Crystals of three elements screened for a target band gap

We seek, among 10 crystals of three elements, a crystal with a band gap of 0.6 eV. A deviation of 0.1 eV is accepted. Each candidate is calculated separately with HSE06, using VASP. The crystal structures had been relaxed beforehand with LDA.

Each candidate is listed with its mean atomic mass, which is known beforehand.

```
candidate,structure,mean atomic mass (u)
Ga3PO7,R3m,32.01
TiCl2O,P4/mmm,33.69
Cd5Hg3Te8,Pm,136.54
Li2AgBi,Heusler,82.68
Zn4SeS3,P3m1,54.58
Ga3SbP2,P3m1,65.48
LiBSe2,P3m1,43.92
ScInN2,P3m1,46.95
AlInO3,R3c,37.96
Al3BAs4,R3m,48.93
```

Among crystals of three elements, a higher mean atomic mass mostly goes with a smaller band gap. We use this to guide the search.

The starting candidate is Zn4SeS3. The value obtained is 3.1 eV.

Too high. We move to a higher mean atomic mass and select Li2AgBi, with 82.68 u. There the value is 0.0 eV.

A straight line through the two latest results suggests a mean atomic mass of about 77.24 u. Since Ga3SbP2 lies nearest, at 65.48 u, it is calculated next. The value is 0.6 eV.

The search is complete after three runs. This is the crystal sought.